Selecting a crystal from crystals of space group Cmcm by its volume per atom

Which of 10 crystals of space group Cmcm has a volume per atom of 24.593 Å³, within 0.600 Å³? The volume per atom is calculated for one candidate at a time with MACE-MPA-0 in MACE.

For all candidates, the mean atomic mass is available before the search begins. The values are as follows.

| candidate | mean atomic mass (u) |
|---|---|
| InCd2O | 89 |
| CsAgO | 86 |
| CsLuCdS3 | 86 |
| CaHf2O5 | 60 |
| BaFe2S3 | 58 |
| SrBiIO2 | 91 |
| ZrCu2 | 73 |
| Al3Sb2As | 67 |
| PbZrO3 | 69 |
| LaGdCuO4 | 61 |

For crystals of space group Cmcm, earlier results indicate that the volume per atom is mostly larger where the mean atomic mass is higher. The search uses this to decide which candidate to try. The search begins with Al3Sb2As, which gives 21.720 Å³. Because the value is too low, the search turns to ZrCu2, which has a higher mean atomic mass (73 u). The calculation gives 15.819 Å³. With ZrCu2, the result moved away from the target instead of toward it. The mean atomic mass is a useful guide but not a complete one, and the search continues. Since the value is too low, a candidate with a higher mean atomic mass is chosen next. This is SrBiIO2, whose mean atomic mass is 91 u, and its result is 24.185 Å³. That meets the target of 24.593 Å³ within the tolerance, and the search stops after three runs.